The aim is to find, among 9 films with (100) faces that contain tin, one with a work function of 3.934 eV, within 0.040 eV. Candidates are calculated one by one with PBEsol in Quantum ESPRESSO 7.5. The table lists the mean nearest-neighbour distance of each candidate, taken from earlier calculations.

```
candidate        crystal structure    film  mean nearest-neighbour distance (Å)
Si4Ge2SnC3(100)              I-4m2   5.2 Å                                1.982
SrSnP(100)                  P4/nmm   8.6 Å                                2.622
Li2Sn5(100)                 P4/mbm  10.2 Å                                2.962
LaSn2(100)                    Cmmm   9.1 Å                                3.085
Mn2FeSn(100)                  Ama2   4.2 Å                                2.521
Rh2IrSn(100)                I4/mmm   4.0 Å                                2.562
Cu2AgAuSn2(100)               I4mm   8.2 Å                                2.622
PdSn(100)                     Pnma  12.3 Å                                2.667
SnPb(100)                     Pmma   7.1 Å                                2.926
```

In earlier results for films with (100) faces that contain tin, mean nearest-neighbour distance and work function mostly move in opposite directions. A candidate with a larger mean nearest-neighbour distance is therefore expected to have a smaller work function.

For PdSn(100), the first candidate, the work function comes out as 4.449 eV.

Too high. Next comes Li2Sn5(100), with a larger mean nearest-neighbour distance of 2.962 Å. Result: 3.907 eV.

This is the crystal that was looked for, so the search ends.